Using RPBE in SIESTA, we look for the biaxial strain in the (001) plane that brings the mean nearest-neighbour distance of Sr4CoCuN4 (C2/m) to 2.1335 Å, within 0.0006 Å. Calculations are available at -0.5, 0, +0.5 and +1 % and at no other settings.

A first calculation at 0 % yields 2.1246 Å. At this point the value is too low. It is known that stretching a crystal usually moves its atoms apart, so the search moves to +0.5 %. The result there is 2.1290 Å. A straight line through the last two runs reaches the target at about +1.01 %. The nearest available setting is +1 %, which gives 2.1334 Å. This is within the tolerance, so the search ends after three runs.